Using GPAW 26.7.0 with PBEsol+D3, we calculate the minimum direct gap of 13 crystals that contain sulfur one at a time until one comes within 0.1 eV of 0.6 eV. All calculations start from structures that had already been relaxed with r2SCAN. Below we list the mean atomic mass, which is already available for all candidates.

| candidate | mean atomic mass (u) |
|---|---|
| Zn2CdHgS4 (P3m1) | 71.5 |
| InCd2CuS4 (I-42m) | 66.4 |
| Cd5SeS4 (Imm2) | 76.9 |
| AgSbS2 (C2/c) | 73.4 |
| AgGaS2 (P3m1) | 60.4 |
| BaCSNCl (P2_1/m) | 46.2 |
| Be2AlCuS4 (I-42m) | 29.6 |
| Cd3Se2S (R3) | 87.9 |
| Mg5ZnS6 (C2/m) | 31.6 |
| Al2CdS4 (I-4) | 42.1 |
| Be2InCuS4 (I-42m) | 40.6 |
| Li2S (Pn-3m) | 15.3 |
| BeS (wurtzite) | 20.5 |

Among crystals that contain sulfur, earlier results indicate that the mean atomic mass and the minimum direct gap tend to move in opposite directions. This is used to guide the choice.

1. The search opens with BeS, and its minimum direct gap is 5.3 eV.
2. Too high, so a higher mean atomic mass is called for. The next choice is Cd3Se2S, at 87.9 u, and it yields 0.6 eV.

That settles it: this is the crystal the search set out to find.